For LiScS2 (R-3m), the biaxial strain in the (0001) plane is varied until the maximum zone-centre phonon frequency without LO shift is 385 cm⁻¹ within 1 cm⁻¹. All runs use PBEsol in the unnamed plane-wave code. Runs are possible only at the following settings: -3, -2, -1 and 0 %.

Starting at 0 % gives 364 cm⁻¹. The result of the first run, made at an end of the range, is too low. Only settings on one side are left, and -1 % comes next, giving 372 cm⁻¹.

A linear estimate through the last two results gives about -2.6 %. Nearest available is -3 %: 386 cm⁻¹. The result is within the tolerance, and the search stops.